Goal: a volume per atom of 36.04 Å³ for Hg2BiCl (R3m), within 0.20 Å³, by choice of pressure. The runs are done with PBE in GPAW 26.7.0. Only the settings 0, 0.5, 1 and 1.5 GPa are available for runs.

We start at 0 GPa and obtain 38.14 Å³.

The value so far is too high. Since pressure lowers the volume per atom, the next run uses 1 GPa. It gives 36.14 Å³. This falls within the tolerance. The search is complete after two runs.